At which pressure does W2MoS9 (Cmmm) reach a lattice parameter a of 8.903 Å, within 0.008 Å? Runs with GFN1-xTB in tblite 0.8.0 answer this. Runs are possible only at 0, 1, 2, 3 and 4 GPa.

The starting run, at 0 GPa, yields 9.052 Å. Current result: too high. Because pressure usually shortens the lattice parameters, 2 GPa is the setting to try next. The run gives 8.973 Å. Drawing a line through the last two results gives about 3.8 GPa. At 4 GPa the result is 8.901 Å. Close enough to the target of 8.903 Å. Search finished.